# Setting pressure for a target mean nearest-neighbour distance in FeSi (P2_13)

The question is at which pressure the mean nearest-neighbour distance of FeSi (P2_13) reaches 2.2678 Å, within 0.0020 Å. Calculations with PBE in GPAW answer it. Each run must use one of the settings 0, 4, 8, 12 and 16 GPa.

The first run, at 0 GPa, gives 2.2861 Å. It is known that pressure usually brings the atoms closer together. The value reached so far is too high. The next run therefore uses 4 GPa. Its result is 2.2762 Å. By a linear estimate, the target lies near 7.4 GPa. The next run uses 8 GPa, which is nearest. It gives 2.2668 Å. This is close enough to the target. No further runs are needed.

The runs are summarized below. The rows follow the sequence of calculations.

\begin{tabular}{lr}
\hline
pressure (GPa) & mean nearest-neighbour distance (Å) \\
\hline
0 & 2.2861 \\
4 & 2.2762 \\
8 & 2.2668 \\
\hline
\end{tabular}